### MgZnO2 (P-4m2): biaxial strain in the (100) plane required for a given in-plane stress

Target: an in-plane stress of 1.8 GPa within 0.3 GPa for MgZnO2 (P-4m2). Variable: biaxial strain in the (100) plane. Calculations: PW91, SIESTA 5.4.2. Only the settings -1.6, -0.8, +0.8 and +1.6 % are available for calculation.

At −0.8 %, the first run gives −1.8 GPa. The value so far is too low. Since more stretching needs more tensile stress, the next setting is +0.8 %, on the side this indicates. It gives 1.6 GPa. The target is 1.8 GPa, and this result is within the tolerance. Total: two runs.